### Which of the crystals of space group C2 has the wanted formation energy

I am looking for a crystal among 15 crystals of space group C2 whose formation energy is -2.113 eV/atom, within 0.100 eV/atom. Each candidate is calculated in turn with r2SCAN in VASP 6.6.1.

Earlier calculations already give the mean nearest-neighbour distance for every candidate. These values are collected in the following table.

```json
[
  {"candidate": "Hf3Si3As8", "mean nearest-neighbour distance (Å)": 2.4482},
  {"candidate": "Zn4SiSn3As8", "mean nearest-neighbour distance (Å)": 2.4387},
  {"candidate": "Li7Mn4CoO12", "mean nearest-neighbour distance (Å)": 1.9495},
  {"candidate": "SiGe3O8", "mean nearest-neighbour distance (Å)": 1.6939},
  {"candidate": "LuYTa2O8", "mean nearest-neighbour distance (Å)": 1.9622},
  {"candidate": "AlGa3In2Sb2As4", "mean nearest-neighbour distance (Å)": 2.5423},
  {"candidate": "ZrTiN2", "mean nearest-neighbour distance (Å)": 2.1614},
  {"candidate": "Ti2WSi5Ge", "mean nearest-neighbour distance (Å)": 2.5393},
  {"candidate": "Ta2Mo8Si3Ge3", "mean nearest-neighbour distance (Å)": 2.5349},
  {"candidate": "In4B2Sb3As3", "mean nearest-neighbour distance (Å)": 2.3542},
  {"candidate": "HfTi5C2N2", "mean nearest-neighbour distance (Å)": 2.1123},
  {"candidate": "Cd4IN6Cl", "mean nearest-neighbour distance (Å)": 1.9696},
  {"candidate": "ZnGe3O7", "mean nearest-neighbour distance (Å)": 1.7764},
  {"candidate": "TiTaSi2Ge2", "mean nearest-neighbour distance (Å)": 2.5769},
  {"candidate": "HfWO5", "mean nearest-neighbour distance (Å)": 1.8958}
]
```

For crystals of space group C2, those whose mean nearest-neighbour distance is larger have mostly had a formation energy that is higher as well, according to earlier results. That guides which candidate comes next. In4B2Sb3As3 is calculated first and gives -0.017 eV/atom. That is too high, so the next candidate should have a smaller mean nearest-neighbour distance: ZnGe3O7, with 1.7764 Å. It gives -1.770 eV/atom. The result is above the target. I turn to a crystal with a smaller mean nearest-neighbour distance, SiGe3O8 (1.6939 Å), which gives -2.083 eV/atom. That matches the target of -2.113 eV/atom, and the search stops after three runs.